Searching point defects in crystals that contain magnesium for a wanted maximum gap near the Fermi level

The aim here is to find, among 10 point defects in crystals that contain magnesium, one with a maximum gap near the Fermi level of 1.941 eV to within 0.100 eV. Each candidate is calculated in turn using r2SCAN in the unnamed plane-wave code. Each candidate's distance to the site's neighbours has been calculated before, and the values are gathered here.

```
candidate   crystal structure                      defect  mean distance to neighbours (Å)
MgCN2                    R-3m  Ag-doped, cell of 64 atoms                           2.3616
MgCdSe2                  P3m1   I-doped, cell of 36 atoms                           3.0069
Mg2SiSnO6                  R3   B-doped, cell of 40 atoms                           2.1838
Mg2CdHgTe4               P3m1  In-doped, cell of 32 atoms                           2.9146
Mg3Zn2O5               I4/mmm  In-doped, cell of 50 atoms                           2.1785
Mg2ZnSe2S              Cmc2_1  Cu-doped, cell of 48 atoms                           2.3704
MgHfIn2O6               P-3m1  Bi-doped, cell of 40 atoms                           2.4146
MgZnO2                   R-3m  Ga-doped, cell of 32 atoms                           2.0644
Mg2AlAgTe4              I-42m  As-doped, cell of 40 atoms                           2.5485
MgSiN2                 Pna2_1   F-doped, cell of 32 atoms                           1.8741
```

The choice is guided by earlier results for point defects in crystals that contain magnesium: those whose distance to the site's neighbours is larger mostly have a maximum gap near the Fermi level that is smaller.

We begin with Ga-doped MgZnO2, whose maximum gap near the Fermi level comes out as 2.652 eV.

The last result is too high, which points to a crystal with a larger distance to the site's neighbours. For Ag-doped MgCN2, with 2.3616 Å, we get 3.642 eV.

Against the rule of thumb, the result for Ag-doped MgCN2 moved away from the target, so the distance to the site's neighbours is clearly not all that counts. The search continues. Since the result is above the target, the next candidate should have a larger distance to the site's neighbours. We pick I-doped MgCdSe2 (3.0069 Å), which gives 1.898 eV.

It therefore matches the target of 1.941 eV, and the search is complete.